### A mean nearest-neighbour distance to order: choosing from crystals that contain strontium

I had 13 crystals that contain strontium and wanted one with a mean nearest-neighbour distance of 3.0434 Å, give or take 0.0400 Å. Using PET-OMat-S in UPET, I calculated the mean nearest-neighbour distance for one candidate after another. I started from the known mean atomic mass of each candidate:

| candidate | mean atomic mass (u) |
|---|---|
| Sr2HfMnO6 (I4/m) | 50 |
| SrAl3Ga (F222) | 48 |
| SrCd2As2 (P-3m1) | 92 |
| SrAl3Ga (Cmme) | 48 |
| BaSrZr2S6 (P-6m2) | 60 |
| BaSrCoNiO5 (Pmmm) | 47 |
| Sr2VSbO6 (P4/mmm) | 44 |
| SrCd2Sb2 (P-3m1) | 111 |
| SrTa2Bi2O9 (I4/mmm) | 72 |
| Sr4AlGa3Si4H4 (P3m1) | 44 |
| Sr3BiP (P-6m2) | 101 |
| Sr2CN2Cl2 (C2/m) | 41 |
| SrAuH3 (cubic perovskite) | 58 |

Earlier results for crystals that contain strontium show that those with a higher mean atomic mass mostly have a larger mean nearest-neighbour distance, and I used this to guide my choice.

1. The search opens with SrAuH3, whose mean nearest-neighbour distance turns out to be 2.1470 Å.
2. The value is too low, so the next candidate has a higher mean atomic mass: SrCd2Sb2, at 111 u, giving 3.0268 Å.

This crystal fits the target of 3.0434 Å, and I stopped there after two runs.